Search over pressure for the target maximum zone-centre phonon frequency without LO shift of ThBi2 (P4/nmm)

Runs with PET-OMat-S in UPET determine at which pressure the maximum zone-centre phonon frequency without LO shift of ThBi2 (P4/nmm) equals 118.62 cm⁻¹, within 1.00 cm⁻¹. The available runs cover 0, 1, 2 and 4 GPa and no other settings.

Starting at 0 GPa, the calculation gives 108.03 cm⁻¹. Because the first run already sits at an extreme setting and its value is too low, the search can only move in one direction. The next run takes 1 GPa and yields 111.66 cm⁻¹. From a linear estimate on the last two points, the target lies at about 2.9 GPa. The run at the nearest setting, 2 GPa, gives 115.01 cm⁻¹. A straight line through the two latest results meets the target near 3.1 GPa, so the next run uses 4 GPa and returns 121.11 cm⁻¹. The search ends without a match. 2 GPa and 4 GPa are adjacent settings whose results enclose the target of 118.62 cm⁻¹, but neither lies within the tolerance. The best result comes from 4 GPa, which gives 121.11 cm⁻¹. Interpolating linearly, the target corresponds to about 3.2 GPa.